Goal: a band gap of 0.840 eV for GeSnSe4 (single layer), within 0.040 eV, by tuning the share of Se replaced by S. Calculations: PBEsol in Quantum ESPRESSO. Runs are possible at 0, 37.5, 50, 87.5 and 100 % and at no other setting.

The first run, at 0 %, gives 0.223 eV. My starting point was already at the end of the range, and the result there was too low. That leaves only one direction to go, so the next run was 37.5 %, which gave 0.354 eV. Right direction, not far enough. Next is 50 %, further on, which gives 0.409 eV. The last step went the right way but not far enough, so I went further, to 87.5 %. It gives 0.812 eV. Close enough to 0.840 eV. Search done.

All runs from this entry, in the order I carried them out, are in the table below.

| share replaced (%) | band gap (eV) |
|---|---|
| 0 | 0.223 |
| 37.5 | 0.354 |
| 50 | 0.409 |
| 87.5 | 0.812 |